This section searches 17 crystals that contain zinc for one with a minimum direct gap of 0.562 eV, to within 0.100 eV. Candidates are calculated one at a time with PW91 in SIESTA. Before these calculations, the structures were relaxed with a different method, PBEsol.

The mean atomic mass of every candidate is already known and is listed in the following table.

```
candidate	mean atomic mass (u)
V2Zn2O7 (C2/m)	31.33
Mg3ZnO4 (Pm-3m)	25.29
K4ZnAsP (R3m)	46.81
Mg3ZnO4 (Cmmm)	25.29
Ca4ZnO5 (R-3m)	30.57
Mg4ZnO5 (I4/mmm)	24.26
ScZnAlO4 (R3m)	28.76
Mg3ZnO4 (P4/mmm)	25.29
MgZnO2 (Pmn2_1)	30.42
Zn8TeS7 (P3m1)	54.69
Mg3ZnO4 (R-3m)	25.29
Mg4ZnO5 (R-3m)	24.26
MgZnO2 (C2/m)	30.42
Lu2ZnS4 (spinel)	77.65
MgZnCd2S4 (P3m1)	55.34
Mg2Zn3Se2S3 (R3m)	49.89
MgZnSiO4 (Imma)	25.97
```

Earlier results for crystals that contain zinc indicate that a higher mean atomic mass mostly goes together with a smaller minimum direct gap. The choice of candidates was based on this. Starting with Mg3ZnO4 (R-3m), the calculated minimum direct gap is 3.448 eV. The value exceeds the target, and the search therefore moves to a higher mean atomic mass. For MgZnCd2S4, with a mean atomic mass of 55.34 u, the result is 1.729 eV. The last two results define a straight line that reaches the target at a mean atomic mass of about 75.74 u. Of the candidates not yet calculated, Lu2ZnS4 (77.65 u) is closest, and its result is 0.496 eV. This value meets the target within the tolerance, so this crystal is the one being looked for.